Which of 10 crystals that contain sodium has a Debye temperature of 189.7 K, within 9.0 K? The Debye temperature is calculated with PET-OMat-S in UPET 0.3.1, one candidate at a time.

The candidates are listed with their known mean atomic masses:

| candidate | structure | mean atomic mass (u) |
|---|---|---|
| Na4HgSb2 | R-3m | 77 |
| Na2TaNbS6 | R3 | 51 |
| NaGaS2 | I4/mcm | 39 |
| Na3BSe3 | C2/c | 45 |
| NaLi7Se4 | P-43m | 32 |
| Na3In2CoO6 | C2/m | 38 |
| Na2VF6 | P-31m | 23 |
| Na2Cu2MoO6 | C2/m | 33 |
| NaSmNi4Si2 | P-6m2 | 58 |
| NaLiGa2Se4 | C222_1 | 61 |

Previous results show that, for crystals that contain sodium, the mean atomic masses and Debye temperatures mostly move in opposite directions: a higher mean atomic mass goes with a lower Debye temperature. The choice was made accordingly.

1. The first candidate is Na2TaNbS6. Its Debye temperature comes out as 227.5 K.
2. To bring the value down, NaSmNi4Si2 is calculated (mean atomic mass 58 u, higher): 313.5 K.
3. Contrary to expectation, NaSmNi4Si2 lies further from the target. So the mean atomic mass alone does not decide the outcome, and the search goes on. Since the result is too high, Na4HgSb2 follows, its mean atomic mass being higher at 77 u. It gives 148.4 K.
4. To raise the value, NaLiGa2Se4 is calculated (mean atomic mass 61 u, lower): 186.9 K.

This result meets the target of 189.7 K, so the crystal sought has been found, after four runs.